## SrZr2PbO6 (Pmm2): adjusting the pressure to reach a given density

The task is to find the pressure at which SrZr2PbO6 (Pmm2) has a density of 6.781 g/cm³, to within 0.020 g/cm³, using calculations with PBE in VASP 6.6.1. Only 0, 2.5, 5 and 7.5 GPa are available as settings for the runs, and any answer must be chosen from among them.

As a starting point we take 0 GPa, and the result is 6.420 g/cm³.

Since the value is too low and pressure raises the density, there is no need to test settings on the other side. The next run, at 5 GPa, produces 6.662 g/cm³.

Fitting a straight line through the last two runs, we expect the target at about 7.5 GPa, so the next run is at 7.5 GPa, the nearest possible setting. It gives 6.770 g/cm³.

The result is within the accepted tolerance, so we can stop.